**Finding the biaxial strain in the (0001) plane that gives Sr2NCl (R-3m) a chosen maximum zone-centre phonon frequency without LO shift**

We want the maximum zone-centre phonon frequency without LO shift of Sr2NCl (R-3m) to come to 300.74 cm⁻¹, within 1.00 cm⁻¹, and ask which biaxial strain in the (0001) plane achieves this. The answer comes from CHGNet 0.3.0+D3(BJ) calculations in the chgnet package. The choice is restricted to -2, -1, 0, +1 and +2 %, since these are the only settings at which a run can be made.

At 0 %, the starting point, the result is 303.23 cm⁻¹. The value is too high, but from one run we cannot tell the direction. So we try +2 %, which gives 295.92 cm⁻¹. Drawing a straight line through the last two results, we expect the target at roughly +0.7 %. We run at +1 %, the closest available setting, and obtain 298.02 cm⁻¹. No available setting meets the tolerance. The neighbours 0 % and +1 % bracket 300.74 cm⁻¹, yet both miss it by too much. The best we can offer is 0 %, which gives 303.23 cm⁻¹. Interpolating linearly between them puts the target at roughly +0.5 %.